## Ga5BAs6 (P3m1): the biaxial strain in the (10-10) plane that gives a chosen in-plane stress

At which biaxial strain in the (10-10) plane does the in-plane stress of Ga5BAs6 (P3m1) reach −1.72 GPa, within 0.30 GPa? Calculations with GFN1-xTB in tblite answer this. Calculations can be done at -3, -1.5, +1.5 and +3 % and at no other setting.

The first value, obtained at −3 %, is −3.60 GPa. It is known that more stretching needs more tensile stress. With the current value too low, the search continues at −1.5 %, which yields −1.84 GPa. This is within the tolerance, and the search ends.